The aim is to find the biaxial strain in the (110) plane at which GaN (zinc blende) has a volume per atom of 11.83 Å³, within 0.03 Å³. The volume per atom is calculated with Stillinger-Weber in LAMMPS. Calculations are available only at -1.2, 0, +1.2 and +2.4 %.

We start at 0 %, which gives 11.48 Å³. The value so far is too low. Since stretching a crystal usually gives it more volume, the next setting is +1.2 %, which gives 11.66 Å³. Drawing a straight line through the last two results gives about +2.3 % for the target. We use +2.4 %, the nearest available setting, and obtain 11.83 Å³. This meets the target of 11.83 Å³ within the tolerance, and no further runs are needed.